### Searching crystals that contain hafnium for a crystal with a target effective hole mass

I wanted to find which of 10 crystals that contain hafnium has an effective hole mass of 0.698 mₑ, within 0.030 mₑ, calculating the effective hole mass for one candidate at a time with r2SCAN+D3(BJ) in GPAW 26.7.0.

I start from the band gap of the candidates, which earlier calculations have already determined. The values are listed below.

| candidate | band gap (eV) |
|---|---|
| Hf2TiS6 (C2/m) | 0.7 |
| HfPtSe2S2 (Pm) | 0.8 |
| ZrHfSe3S (C2/m) | 0.6 |
| ZrHfMo4O16 (C2/m) | 3.3 |
| Zr2HfSnS8 (Cm) | 1.0 |
| ZrHfTi2S8 (P2/m) | 0.5 |
| Zr2HfSe6 (R-3) | 0.7 |
| HfSnSe3S (P3m1) | 0.6 |
| ZrHfSe4 (C2/m) | 0.7 |
| Hf3Se2S4 (P-1) | 1.1 |

Earlier results for crystals that contain hafnium link the two properties: a larger band gap mostly means a larger effective hole mass. I pick the candidate accordingly.

1. I began with Hf3Se2S4, whose effective hole mass I calculated as 0.738 mₑ.
2. To bring the value down, I picked HfPtSe2S2, with a smaller band gap (0.8 eV), and got 1.023 mₑ.
3. The result for HfPtSe2S2 moved away from the target, against the rule of thumb, so band gap alone does not settle the matter. I continued the search. Since the value exceeds the target, I took ZrHfSe3S, whose band gap is smaller at 0.6 eV. The result was 0.283 mₑ.
4. Since the value falls short of the target, I took Hf2TiS6, whose band gap is larger at 0.7 eV. The result was 0.697 mₑ.

That matches the target of 0.698 mₑ within the tolerance, so this is the crystal I was after.